Among 9 crystals that contain gallium, a crystal with a formation energy of -0.11 eV/atom, within 0.02 eV/atom, was sought. The formation energy was calculated for one candidate at a time with PET-MAD-S 1.6 in UPET.

The table below lists the volume per atom of each candidate as known from earlier calculations.

| candidate | structure | volume per atom (Å³) |
|---|---|---|
| YSc2GaN4 | C2/m | 11.786 |
| AlGaSbAs | Pmm2 | 25.919 |
| GaInTlSb3 | Imm2 | 33.706 |
| Al3Ga3Bi2Sb3As | Cm | 28.930 |
| GaIn6As5N2 | R3m | 23.598 |
| GaIn2B3P3N3 | P31m | 13.146 |
| AlGa3As2P2 | R3m | 21.535 |
| AlGaInP3 | Cm | 22.012 |
| AlGa3In2N6 | P3m1 | 12.551 |

For crystals that contain gallium, earlier results indicate that the formation energy tends to be higher when the volume per atom is larger. This was used to select the next candidate. For YSc2GaN4, the first candidate, the calculated formation energy is -1.57 eV/atom. Too low. Moving to a larger volume per atom, the next candidate is GaInTlSb3 (33.706 Å³), which yields -0.12 eV/atom. With this result within the tolerance, the search is complete. It required two runs.